Among 13 crystals of two elements, we look for a density of 1.515 g/cm³ within 0.300 g/cm³, computing each candidate with vdW-DF in SIESTA.

Each candidate comes with a known mean atomic mass, as listed here:

| candidate | mean atomic mass (u) |
|---|---|
| ZnO (zinc blende) | 40.7 |
| Co3Mo (Cu3Au type) | 68.2 |
| SiC (P6_3mc) | 20.0 |
| SiO2 (P3_221) | 20.0 |
| TaGe (zinc blende) | 126.8 |
| TiO2 (P4_2/mnm) | 26.6 |
| Si3N4 (Fd-3m) | 20.0 |
| HgBr2 (R-3m) | 120.1 |
| Li2Mg (cubic Laves) | 12.7 |
| CaMg3 (Fm-3m) | 28.2 |
| AgAu (CsCl type) | 152.4 |
| MgH2 (fluorite) | 8.8 |
| CaF2 (Pnma) | 26.0 |

Earlier results indicate that, among crystals of two elements, the density is mostly higher when the mean atomic mass is higher. We let this guide the search.

We start with TiO2. The calculation gives 4.040 g/cm³.

To lower the result, we pick MgH2, whose mean atomic mass is lower at 8.8 u. The calculation gives 1.592 g/cm³.

That is within the tolerance, so the search has found its crystal.